Which of 8 crystals of space group R3c has a mean nearest-neighbour distance of 2.0731 Å, within 0.0090 Å? We calculate the mean nearest-neighbour distance one candidate at a time with MACE-MPA-0+D3(BJ) in MACE. Each candidate comes with a known mean atomic mass, listed below.

```
candidate	mean atomic mass (u)
ZrZnO3	41
MgPbO3	56
NaTaS3	60
TiZnO3	32
NaBiO3	56
ZnGeO3	37
HfZnO3	58
ScGaO3	33
```

We let earlier results guide the choice: for crystals of space group R3c, the mean nearest-neighbour distance is mostly larger where the mean atomic mass is higher.

1. The first candidate is ZnGeO3, and its mean nearest-neighbour distance comes out as 1.9092 Å.
2. That is too low, so we take a crystal with a higher mean atomic mass: MgPbO3, with 56 u. It gives 2.0725 Å.

The result satisfies the target 2.0731 Å, so the search ends here. It takes two runs.